This memo reports a search for the pressure at which NiPtSi (half-Heusler) has a density of 11.27 g/cm³, to within 0.03 g/cm³. All runs use PBEsol in Quantum ESPRESSO. Runs are available only at 0, 2.5, 5 and 10 GPa.

The first run, at 0 GPa, gives 10.98 g/cm³.

The value so far is too low. Since pressure raises the density, the next run moves to 2.5 GPa, which gives 11.12 g/cm³.

Drawing a straight line through the last two results puts the target near 5.2 GPa. At 5 GPa, the nearest setting available, the result is 11.25 g/cm³.

Since this is within tolerance, the search ends after three runs.